This search targets a film height of 3.591 Å (within 0.006 Å) for WMoTe4 (single layer), varying the biaxial strain in its plane. All runs use PBE in GPAW 26.7.0. Runs can be performed at -2.4, -1.2, 0, +1.2 and +2.4 %, but not at any intermediate setting.

The first calculation, at +2.4 %, yields 3.556 Å. A value that is too low at an end setting leaves only one direction open. Moving that way, we try 0 % next and find 3.619 Å. A straight line through the last two runs reaches the target at about +1.1 %. The nearest available setting, +1.2 %, gives 3.587 Å. The result falls within the tolerance, and no further runs are needed.

All the runs described above appear in the following table, in the order in which they were made.

```
strain (%)	height (Å)
2.4	3.556
0	3.619
1.2	3.587
```